Setting the Fermi velocity of Ru (hcp) through the pressure

Take Ru (hcp). We change its pressure until the Fermi velocity is 7.62 ×10⁵ m/s, within 0.02 ×10⁵ m/s. The calculations are PBE, done in PySCF. The atoms were not relaxed in these runs. That step had been done before, with PBEsol. The catch is that runs exist for 0, 3, 6 and 9 GPa and for nothing in between.

The search begins at 0 GPa, which gives 7.49 ×10⁵ m/s. At the extreme setting used first, the computed value is too low. The remaining settings lie on a single side, and 6 GPa is taken next. It gives 7.65 ×10⁵ m/s. Now the target is caught between 0 GPa and 6 GPa. We run at 3 GPa. The result is 7.57 ×10⁵ m/s. The search ends without a match. The results for 3 GPa and 6 GPa lie on either side of 7.62 ×10⁵ m/s. These settings are neighbours, and neither is within the tolerance. 6 GPa is closest, with 7.65 ×10⁵ m/s. Between them, a straight line crosses the target at about 4.9 GPa.